### Setting the ionisation energy of Ge (diamond) by variation of thickness of a hydrogen-capped film with (111) faces

At which thickness of a hydrogen-capped film with (111) faces does the ionisation energy of Ge (diamond) reach 4.59 eV, within 0.01 eV? This is determined by calculations with LDA in GPAW. Only the settings 9.8, 13, 16.3 and 19.5 Å are available for calculation.

Run 1, at 16.3 Å: 4.46 eV.

Result too low. A second setting, 9.8 Å, is tested to fix the direction. It gives 4.58 eV. This is within the tolerance, and the search ends.